### Reaching a chosen volume per atom in Ta2NbGe6 (C222) by adjusting the biaxial strain in the (010) plane

This work finds, by PBEsol calculations with GPAW, the biaxial strain in the (010) plane for which the volume per atom of Ta2NbGe6 (C222) equals 16.59 Å³ to within 0.04 Å³. Runs are available at 0, +1, +2 and +3 % and at no intermediate values.

At +1 %, the initial calculation yields 16.08 Å³.

At this stage the result is too low. It is known that stretching a crystal usually gives it more volume. The search therefore moves to +3 %, which yields 16.58 Å³.

Agreement with the target of 16.59 Å³ is within the tolerance, which concludes the search after two runs.